Matching a wanted maximum zone-centre phonon frequency without LO shift among crystals of space group P4/mmm

Among 10 crystals of space group P4/mmm, we look for one with a maximum zone-centre phonon frequency without LO shift of 121.5 cm⁻¹, within 30.0 cm⁻¹. The maximum zone-centre phonon frequency without LO shift is calculated with MACE-MPA-0 in MACE 0.3.16 for one candidate after another. Each candidate's mean atomic mass is already available. The table below collects these values.

```
candidate   mean atomic mass (u)
Ca2TiTaO6                   40.5
SrHfAl2O6                   41.6
SrCaZrSnO6                  43.4
Ru2SnPb3O9                  72.4
PtRuW6                     174.9
InTlBi2                    184.3
Ce2AlBiO6                   61.2
La2GaInO6                   55.8
BaCaCd2O4                   58.3
GaCo4Ru3                    76.1
```

We let earlier results for crystals of space group P4/mmm guide the choice. In those, a higher mean atomic mass mostly came with a lower maximum zone-centre phonon frequency without LO shift.

The first candidate is La2GaInO6, and its maximum zone-centre phonon frequency without LO shift comes out as 786.7 cm⁻¹. The value lies above the target. Moving to a higher mean atomic mass, we calculate PtRuW6, whose mean atomic mass is 174.9 u, and get 120.0 cm⁻¹. This value is within the tolerance, so this crystal is the one we wanted.